### The shear modulus of crystals of space group P3m1: a search for a given value

To find a crystal among 14 crystals of space group P3m1 with a shear modulus of 50.13 GPa, within 2.00 GPa, the candidates were calculated one by one with SevenNet-0, using SevenNet 0.13.0.

Values of the mean nearest-neighbour distance for all candidates came from earlier calculations and are shown below.

| candidate | mean nearest-neighbour distance (Å) |
|---|---|
| AlGa2AsP2 | 2.39 |
| Cd8Te4SeS3 | 2.66 |
| MgZnSeS | 2.42 |
| AlGaSbP | 2.45 |
| Hg3TeSeS | 2.68 |
| MgNiCu | 2.55 |
| TiNbMoN3 | 2.14 |
| Zn2SeS | 2.39 |
| Mg3CdO4 | 2.01 |
| LaGdO3 | 2.37 |
| Mg2HgTe2Se | 2.76 |
| CoNiRuGe6 | 2.47 |
| Ta2NbCN2 | 2.22 |
| AlCuAg | 2.60 |

In selecting candidates, I relied on the trend found earlier for crystals of space group P3m1: those with a larger mean nearest-neighbour distance mostly showed a lower shear modulus. The first candidate was Cd8Te4SeS3, whose shear modulus came out as 9.84 GPa. As the result lay below the target, AlGa2AsP2 was taken next for its smaller mean nearest-neighbour distance of 2.39 Å, and it gave 31.08 GPa. The last two results, joined by a straight line, pointed to a mean nearest-neighbour distance of about 2.15 Å. The nearest remaining candidate, TiNbMoN3 with 2.14 Å, gave 49.49 GPa. This crystal met the target within the tolerance, which concluded the search after three runs.